# Exercise: the work function of MoSe2 (single layer) as a function of the biaxial strain in its plane

Problem: at which biaxial strain in its plane does the work function of MoSe2 (single layer) reach 5.24 eV, within 0.01 eV? We answer this with PBEsol calculations in SIESTA. Calculations are available only at the following settings: -1.5, 0, +1.5 and +3 %.

The first run, at 0 %, gives 5.15 eV. Because the result is too low and one run gives no direction, we add a run at -1.5 %, which yields 5.05 eV. The linear estimate from the last two runs is about +1.3 %. Taking the nearest setting, +1.5 %, we find 5.24 eV. With this result inside the tolerance, the search ends after three runs.